# Tuning the volume per atom of Ga4InSb5 (R3m) by biaxial strain in the (0001) plane

For Ga4InSb5 (R3m), the biaxial strain in the (0001) plane is sought that gives a volume per atom of 32.320 Å³ to within 0.100 Å³. Each setting is evaluated with PET-OMat-S in UPET. Calculations are available only at -2, -1, 0, +1 and +2 %, so the question can be answered only for these settings.

At 0 %, the initial calculation yields 31.318 Å³. Given that stretching a crystal usually gives it more volume, and that the present value is too low, the setting +1 % follows. Its result is 31.809 Å³.

The last two runs, joined by a straight line, point to roughly +2.0 %. Since +2 % is the nearest setting available, it is calculated next and gives 32.292 Å³. After three runs, the setting +2 % yields 32.292 Å³, which meets the target of 32.320 Å³.